Screening crystals that contain sulfur for a target volume per atom

Which of 14 crystals that contain sulfur has a volume per atom of 27.50 Å³, within 0.40 Å³? I calculate the volume per atom candidate by candidate with LDA in CP2K.

The table lists the known mean atomic mass of each candidate.

```
candidate            mean atomic mass (u)
Fe2SeS (P4mm)                        55.7
Sc2TeSeS (R3m)                       65.7
Pb2SeS (P4/nmm)                     131.4
Sn6Te2Se3S (Pm)                     103.0
Ge3SnTe2S2 (P4/mmm)                  82.0
K5Na3S4 (P-43m)                      32.7
ZnCuAgGeS4 (I-4)                     54.7
MgZnSeS (Pmm2)                       50.2
Sb2TeSeS (P2/m)                      96.4
NaTiSeS (Pmm2)                       45.5
SnPb2Te2S (P-3m1)                   136.7
Pb5TeS4 (I4/m)                      129.2
Hg4TeSeS2 (Pmm2)                    134.1
CdPb2Te2S (P-3m1)                   135.7
```

In earlier results for crystals that contain sulfur, the ones with a higher mean atomic mass have mostly shown a larger volume per atom. This guides which candidate I try next. I begin with Ge3SnTe2S2 and obtain a volume per atom of 23.67 Å³. Since the result falls short of the target, I choose Pb5TeS4, with a higher mean atomic mass of 129.2 u. It yields 26.05 Å³. Too low. The next candidate has a higher mean atomic mass: SnPb2Te2S (136.7 u). The result is 28.87 Å³. The linear estimate points to a mean atomic mass of about 133.1 u. I take Hg4TeSeS2, whose mean atomic mass of 134.1 u is nearest among the remaining ones, and get 27.72 Å³. The result is close enough to 27.50 Å³, so this crystal is my answer.